Using SIESTA 5.4.2 and PBEsol, we search for the pressure at which WSiO5 (I4mm) reaches a lattice parameter a of 4.8797 Å within 0.0030 Å. Calculations are available only at the following settings: 0, 5, 10, 15 and 20 GPa.

A first calculation at 15 GPa returns 4.8870 Å. So far the result is too high. We know that pressure usually shortens the lattice parameters. Following that, the next run uses 20 GPa and yields 4.8799 Å. This is within the tolerance, so the search ends.